The question here is which of 11 crystals of space group C2/c has a band gap of 0.5 eV, within 0.1 eV. We calculate the band gap one candidate at a time with PBE in SIESTA.

Earlier calculations give us the volume per atom of every candidate, as listed here:

<table>
<tr><th>candidate</th><th>volume per atom (Å³)</th></tr>
<tr><td>Zr3HfSe8</td><td>24.5</td></tr>
<tr><td>Zr3HfO8</td><td>11.5</td></tr>
<tr><td>Li2TiO3</td><td>8.9</td></tr>
<tr><td>Zr3HfS8</td><td>21.0</td></tr>
<tr><td>ScTaO4</td><td>11.3</td></tr>
<tr><td>AuPt3</td><td>16.2</td></tr>
<tr><td>TaPO5</td><td>13.1</td></tr>
<tr><td>Zr2CN</td><td>12.7</td></tr>
<tr><td>CaCrCl5</td><td>24.2</td></tr>
<tr><td>NaVO3</td><td>14.6</td></tr>
<tr><td>GeO2</td><td>15.9</td></tr>
</table>

Earlier results give a useful rule for crystals of space group C2/c: where the volume per atom is larger, the band gap is mostly smaller. We let this guide the choice.

1. First up is ScTaO4, with a band gap of 3.7 eV.
2. Too high. CaCrCl5, whose volume per atom is 24.2 Å³, is larger in volume per atom and gives 0.5 eV.

That matches the target of 0.5 eV, and we can stop after two runs.